The question is at which biaxial strain in the (111) plane the Fermi velocity of ScRu (CsCl type) comes to 4.8 ×10⁵ m/s, within 0.1 ×10⁵ m/s. It was answered by calculations with PBE using Quantum ESPRESSO. The settings available for the runs are limited to 0, +1, +2 and +3 %.

The first run, at 0 %, gave 5.2 ×10⁵ m/s.

Since the first run, at the outermost setting, gave too high a value, only one direction was left open. Accordingly, +1 % was examined next, and 5.1 ×10⁵ m/s was obtained.

Since the last step approached the target without reaching it, the setting was moved further, to +3 %, yielding 4.8 ×10⁵ m/s.

As this falls within the tolerance, no further settings were examined.